Search over 12 crystals that contain zinc for a maximum instantaneous d-shell moment of 2.31 μB, to within 0.09 μB. Calculations: PBEsol+DMFT in w2dynamics, one crystal at a time. The crystal structures used here come from relaxations done with PBEsol. The DMFT results are for the paramagnetic state at 600 K.

Previously calculated maximum lasting d-shell moment per candidate:

| candidate | max. lasting moment of a d shell (μB) |
|---|---|
| ZnFe2Co4Si (P4/nmm) | 2.507 |
| VZnO3 (Cmcm) | 1.014 |
| Zn6Mo (Fm-3m) | 0.375 |
| V2ZnO6 (C2) | 0.060 |
| La2MnZnO6 (R-3) | 2.948 |
| ZnMoO3 (R-3) | 0.480 |
| V2ZnAl5 (Cmmm) | 0.389 |
| ZnCu3O4 (Pm-3m) | 0.922 |
| V2Zn3Al3 (C222) | 1.157 |
| VZn3 (Fmmm) | 2.703 |
| Zn3CuS4 (P-43m) | 0.050 |
| Zn2CdCo6Si3 (Cmmm) | 0.164 |

Guide for the search: among crystals that contain zinc, the maximum lasting d-shell moment and the maximum instantaneous d-shell moment have mostly risen together in earlier results, a larger maximum lasting d-shell moment going with a larger maximum instantaneous d-shell moment.

The first crystal calculated is ZnCu3O4, giving 0.96 μB. Result below target. Next candidate VZn3, whose maximum lasting d-shell moment of 2.703 μB is larger. It gives 3.17 μB. Going to a smaller maximum lasting d-shell moment because the value is too high: V2Zn3Al3, maximum lasting d-shell moment 1.157 μB, result 2.26 μB. Match found: this is the crystal that was looked for. Search closed.